Adjustment of pressure to reach the required Fermi velocity of Ir (fcc)

At which pressure does the Fermi velocity of Ir (fcc) come to 8.006 ×10⁵ m/s, within 0.020 ×10⁵ m/s? Calculations with PBE in Elk answer this. The crystal structures were relaxed beforehand with a different method, r2SCAN. Only the settings 0, 4, 8 and 12 GPa can be run.

At 0 GPa, the first result is 7.897 ×10⁵ m/s. First run at an extreme setting: value too low. Remaining settings are all on one side. Next run: 4 GPa, result 8.011 ×10⁵ m/s. The result meets the target of 8.006 ×10⁵ m/s within tolerance. The search ends after two runs.